### The mean nearest-neighbour distance of LiCl (rock salt) as a function of share of Cl replaced by I

We determine the share of Cl replaced by I at which the mean nearest-neighbour distance of LiCl (rock salt) reaches 2.678 Å, within 0.020 Å, using PBEsol calculations in VASP. Calculations are available only at 0, 25, 50, 75 and 100 %.

Starting at 50 %, we obtain 2.755 Å.

The result lies above the target. To establish the direction, a second run at 0 % is needed, and it gives 2.530 Å.

From the last two runs, a linear estimate puts the target at about 33 %. The closest available setting is 25 %, which gives 2.670 Å.

The target of 2.678 Å is thus met within the tolerance, and the search stops here.